Si3N4 (P6_3/m): volume per atom against strain along [1-100] under uniaxial stress

Task: find the strain along [1-100] under uniaxial stress at which Si3N4 (P6_3/m) has a volume per atom of 10.588 Å³, within 0.009 Å³. The runs use PBEsol in SIESTA. Runs are possible only at 0, +1.2, +2.4 and +3.6 %.

We begin at 0 % and get 10.534 Å³. At this point the value is too low. The next setting follows from a known fact: stretching a crystal usually gives it more volume. So we take +1.2 %. This gives 10.592 Å³. The result is close enough to 10.588 Å³. The search ends after two runs. Interpolation between the runs puts exactly 10.588 Å³ at about +1.12 %.